The question was at which thickness of a film with (001) faces the minimum direct gap of NaF (rock salt) reached 7.80 eV, within 0.01 eV. I answered it with calculations using HSE06@PBE in GPAW. The crystal structures had been relaxed with LDA before these calculations. I was limited to runs at 4.5, 6.8, 9 and 11.3 Å, so no intermediate settings were tried.

At 11.3 Å, the first result was 7.85 eV.

The result from the first run, made at an end setting, was too high. Because no setting existed past that end, the search could only continue in one direction, and 6.8 Å gave 7.80 eV.

That matched the target of 7.80 eV within the tolerance, so I stopped.